### Screening crystals that contain oxygen for a target mean nearest-neighbour distance

To find a mean nearest-neighbour distance of 1.916 Å within 0.010 Å among 14 crystals that contain oxygen, candidates are calculated one at a time with PBEsol in VASP 6.6.1. The table gives the known mean atomic mass of each candidate.

```
candidate  structure  mean atomic mass (u)
Ba2CuWO6        I4/m                 61.80
YCuSeO           R3m                 61.86
Ga2O3           Pbcn                 37.49
LaYHf2O7        Imma                 63.34
SrCoSeO         Cmcm                 60.38
Nd2V2O7        Fd-3m                 45.67
ScTaGe2O6     P4/mmm                 46.72
SrCd2O3         Cmmm                 60.07
Mn2AlAgO4      I-42m                 38.59
TaSbO5          I4mm                 54.67
Co2SO          P-6m2                 41.48
HfTiN2O           Cm                 54.07
In2CO          P-6m2                 64.41
Ag2MoO4       spinel                 53.67
```

Previous results for crystals that contain oxygen link a higher mean atomic mass mostly to a larger mean nearest-neighbour distance, and the choice is based on this.

First, Nd2V2O7 is calculated, giving 2.003 Å.

The value exceeds the target, so Mn2AlAgO4, with a lower mean atomic mass of 38.59 u, comes next and gives 1.910 Å.

The search therefore ends here, with this crystal as the one sought.